Finding a crystal with a chosen formation energy among crystals that contain nitrogen

Question: which of 14 crystals that contain nitrogen reaches a formation energy of -0.639 eV/atom, within 0.070 eV/atom? I answer it one calculation at a time, with optB86b-vdW in VASP. Each candidate's mean nearest-neighbour distance, taken from earlier calculations, is shown below.

| candidate | mean nearest-neighbour distance (Å) |
|---|---|
| YScN2 (P4/mmm) | 2.3486 |
| NbN (NiAs type) | 2.2065 |
| TaAlCN (P3m1) | 1.9937 |
| Ta3CN2 (Amm2) | 2.0969 |
| Hf4CN3 (C2/m) | 2.2600 |
| Zr2HfN3 (I4/mmm) | 2.2521 |
| AlGaSbN (P222_1) | 2.1527 |
| Ta2NbCN2 (P3m1) | 2.2232 |
| Y2Sc5GaN8 (C222) | 2.2506 |
| TaN (WC type) | 2.2298 |
| Ge2N2O (Cmc2_1) | 1.8002 |
| B2AsN (P-4m2) | 1.7853 |
| ZrN (NiAs type) | 2.2903 |
| Ti5C2N3 (P-6m2) | 2.1582 |

Among crystals that contain nitrogen, a larger mean nearest-neighbour distance has mostly gone with a lower formation energy in earlier results. This guides my choice.

I start with NbN. Its formation energy comes out at -1.255 eV/atom. Too low a result was obtained, and the next candidate, Ta3CN2, was picked for its smaller mean nearest-neighbour distance of 2.0969 Å. Its result is -1.028 eV/atom. That is below the target. Next is Ge2N2O, with a smaller mean nearest-neighbour distance of 1.8002 Å. Result: -0.660 eV/atom. That is the crystal sought. I needed three runs to find it.